Which share of Hf replaced by Zr gives HfWN2 (P-6) a mean nearest-neighbour distance of 2.093 Å, within 0.001 Å? We address this with PET-MAD-S 1.6 calculations in UPET. Calculations are available only at 0, 33.3, 66.7 and 100 %.

The initial setting is 33.3 %. It yields 2.095 Å. This is above the target. We probe a second setting, 66.7 %, to find the trend. The result is 2.104 Å. The previous step increased the distance to the target. We therefore try 0 % on the other side. The result is 2.093 Å. With this result inside the tolerance, the search stops.